This entry records the search for the pressure at which the lattice parameter a of VO2 (I4/m) reaches 9.83 Å, within 0.03 Å. Each run is a PBE calculation performed in VASP 6.6.1. Calculations are available only at the following settings: 0, 5, 10 and 15 GPa.

The initial setting is 0 GPa, and the corresponding result is 10.12 Å. So far the result is too high. It is known that pressure usually shortens the lattice parameters. The search therefore moves to 10 GPa, which yields 9.76 Å. The results at 0 GPa and 10 GPa bracket the target. A run at 5 GPa, which lies between them, yields 9.93 Å. Between the neighbouring settings 5 GPa and 10 GPa the result passes the target of 9.83 Å, but neither setting comes within the tolerance. The setting 10 GPa gives the closest value, 9.76 Å. Interpolating linearly, the target would be reached at roughly 7.9 GPa.